Which of 13 crystals that contain niobium has a Debye temperature of 236 K, within 10 K? We answer this one candidate at a time. Each calculation uses SevenNet-0 in SevenNet 0.13.0. The mean nearest-neighbour distances below are taken from earlier calculations, one per candidate.

```
candidate            mean nearest-neighbour distance (Å)
Nb2GeC (R-3m)                                     2.3522
KSrNb2O6 (P4/mmm)                                 2.1988
NbAl4C4 (P-3m1)                                   2.0279
Na4Ta3NbO12 (Im-3m)                               2.1566
NbV5Pt2 (P-4m2)                                   2.4012
Zr2HfNb2N5 (Cm)                                   2.2125
Nb4Cr4CN3 (Amm2)                                  2.0543
K2NbSbO6 (Fm-3m)                                  2.1881
TaNbW4 (F-43m)                                    2.7984
NbMnAlCo (F-43m)                                  2.5910
TiNbCN (P3m1)                                     2.1984
Hf3NbO8 (Pmm2)                                    2.0509
TiTaNbN3 (Amm2)                                   2.2057
```

The choice rests on earlier results for crystals that contain niobium. There, a larger mean nearest-neighbour distance mostly comes with a lower Debye temperature. First candidate: Hf3NbO8, with a Debye temperature of 327 K. This is too high. So a crystal with a larger mean nearest-neighbour distance comes next. That is K2NbSbO6, with a mean nearest-neighbour distance of 2.1881 Å. It gives 636 K. The value for K2NbSbO6 moved further from the target. The tendency with mean nearest-neighbour distance does not hold here. The search proceeds. We are too high. A crystal with a larger mean nearest-neighbour distance should help. TaNbW4 has 2.7984 Å and gives 242 K. This matches the target of 236 K. The crystal sought is found after three runs.